We calculate the band gap of ZnTe (wurtzite) with r2SCAN0 in VASP at several values of the biaxial strain in the (0001) plane until it equals 3.279 eV within 0.009 eV. The geometries come from an earlier relaxation with r2SCAN. Runs are possible only at -1.2, 0, +1.2 and +2.4 %.

The run at +1.2 % comes out at 3.203 eV. This is too low. To find the direction, a second run at -1.2 % gives 3.285 eV. The result is close enough to 3.279 eV, so the search is complete after two runs. An interpolation between the runs gives about -1.02 % for exactly 3.279 eV.